## Picking one of the crystals of space group I4/mmm that contain nitrogen by its density

I looked for a crystal among 11 crystals of space group I4/mmm that contain nitrogen whose density is 9.84 g/cm³ to within 0.20 g/cm³, computing one at a time with PW91 in SIESTA.

For all candidates the mean atomic mass is known already:

| candidate | mean atomic mass (u) |
|---|---|
| YSc2N3 | 36.8 |
| Zr2TiN3 | 45.4 |
| HfTi2N3 | 52.7 |
| MgHf4ZnI2N6 | 81.5 |
| Sr2ZnN2 | 53.7 |
| Sc3In2N5 | 43.5 |
| Y2Sc3N5 | 38.3 |
| Zr2HfN3 | 67.2 |
| Sc2InN3 | 41.1 |
| Sr2CaN2 | 48.7 |
| HfNb2N3 | 67.7 |

The choice uses a trend from earlier results for crystals of space group I4/mmm that contain nitrogen: where the mean atomic mass is higher, the density is mostly higher too.

1. Starting with Y2Sc3N5: 4.91 g/cm³.
2. Too low. A higher mean atomic mass should help, so the next candidate is HfNb2N3, with a mean atomic mass of 67.7 u. It gives 9.96 g/cm³.

It matches 9.84 g/cm³, which ends the search after two runs.